Target: a mean nearest-neighbour distance of 2.732 Å for TiMo5 (P4/mmm), with a tolerance of 0.001 Å. We vary the strain along [100] under uniaxial stress and calculate each case with EAM in LAMMPS 22 Jul 2025. The available runs are at -2, -1, 0, +1 and +2 % only.

The first run, at +1 %, gives 2.740 Å. We are too high at the moment. We know that stretching a crystal usually moves its atoms apart. That points to 0 %, which gives 2.736 Å. A straight line through the last two runs reaches the target at about −1.0 %. The nearest available setting is −1 %, and it gives 2.732 Å. That is inside the tolerance. No further runs are needed.